Screening ionisation energies of films that contain fluorine

Using LDA in GPAW, candidates from 14 films that contain fluorine are calculated one after the other until one has an ionisation energy within 0.08 eV of 8.93 eV.

Known mean nearest-neighbour distances of the candidates, taken from earlier calculations:

| candidate | crystal structure | film | mean nearest-neighbour distance (Å) |
|---|---|---|---|
| RbF(001) | rock salt | 10.9 Å | 2.695 |
| NaBiF4(11-20) | R-3m | 4.0 Å | 2.170 |
| Sr2CaF6(11-20) | P-3m1 | 3.9 Å | 2.270 |
| CdF2(110) | fluorite | 11.2 Å | 2.251 |
| RbAgF2(001) | – | 11 Å, Ag at the surface | 2.400 |
| NaF(001) | rock salt | 6.8 Å | 2.253 |
| MgZnF4(100) | Cmmm | 9.7 Å | 1.938 |
| SnF2(111) | fluorite | 16.7 Å | 2.319 |
| RbGaF4(100) | I-4m2 | 3.7 Å | 2.033 |
| RbKF2(001) | – | 11 Å, K at the surface | 2.598 |
| LuOF(0001) | R-3m | 12.4 Å | 2.220 |
| CuAgF4(001) | P2_1/c | 5.3 Å | 1.866 |
| NaYF4(11-20) | R-3m | 7.7 Å | 2.158 |
| SrF2(110) | fluorite | 6.0 Å | 2.398 |

Within films that contain fluorine, earlier results mostly pair a larger mean nearest-neighbour distance with a lower ionisation energy. The selection follows this.

CdF2(110) is calculated first and gives 7.64 eV. The result lies below the target, so the search moves to a smaller mean nearest-neighbour distance. MgZnF4(100), at 1.938 Å, gives 8.97 eV. Close enough to 8.93 eV. This crystal is the one, found after two runs.